**Locating a crystal with a set band gap among crystals that contain scandium**

This report covers a search among 16 crystals that contain scandium for a band gap of 1.915 eV within 0.200 eV. Each candidate is calculated separately with G0W0@PBE in VASP 6.6.1. All structures were first relaxed with r2SCAN and then used as input.

The mean atomic mass is already known for all candidates and is listed as follows.

```
candidate	structure	mean atomic mass (u)
ScTaO4	I-4m2	48.32
La2ScAlO6	P4/mmm	44.58
ScAl2GaO6	P-3m1	26.46
ScGaN2	P3m1	35.67
ScGa2BN4	P3m1	31.41
ScGaO3	P6_3/mmc	32.54
MgScSe2I	I-4m2	70.82
YSc2InN4	P2/m	43.71
ScZn2Se3F	P-6m2	61.66
ScAl2GaN4	Pm	28.08
ScIn3N4	Pm-3m	55.68
ScTaO4	P2_1	48.32
LaSc4InN6	C2/m	43.13
YScAlGaN4	Pm	35.82
ScAlO3	I4/mcm	23.99
ScIn3Bi2N6	C2	74.28
```

For crystals that contain scandium, earlier results link a higher mean atomic mass to a mostly smaller band gap. The next candidate is chosen on that basis.

Run 1: ScAl2GaO6, 5.474 eV. Since the result is above target, ScZn2Se3F is chosen for its higher mean atomic mass of 61.66 u. It gives 1.940 eV. That matches the target of 1.915 eV, so this crystal is the one sought. The search is complete after two runs.